We calculate the minimum direct gap of 11 crystals that contain nitrogen one by one with r2SCAN+D4 in VASP until one reaches 5.085 eV within 0.200 eV. The crystal structures come from an earlier relaxation with PBEsol.

The mean atomic mass of each candidate is already known and appears in the following table.

```
candidate  structure  mean atomic mass (u)
AlGa2BN4       P-42m                 29.16
BNO4             I-4                 14.80
GaAlN2          R-3m                 31.18
Ca2IN           R-3m                 55.27
AlB4N5           R3m                 14.03
AlIn2N3         Imm2                 49.77
GaN         wurtzite                 41.87
GaIn3N4         P2/m                 58.78
Al5InN6         P3m1                 27.81
Al5GaN6         P3m1                 24.06
Si3N4         P6_3/m                 20.04
```

The choice follows a trend from earlier results for crystals that contain nitrogen: where the mean atomic mass is higher, the minimum direct gap is mostly smaller. We calculate AlGa2BN4 first and obtain 3.372 eV. We continue with BNO4, whose mean atomic mass is lower at 14.80 u, because the last result is too low. This yields 7.283 eV. The last two results, joined by a straight line, point to a mean atomic mass of about 22.87 u. Among the candidates left, Al5GaN6 with 24.06 u is nearest, and its result is 4.021 eV. Drawing a straight line through the two latest results, we expect the target at a mean atomic mass of about 21.04 u. We take Si3N4, at 20.04 u the closest left, and obtain 5.178 eV. The result matches the target within the tolerance, which identifies this crystal as the one sought.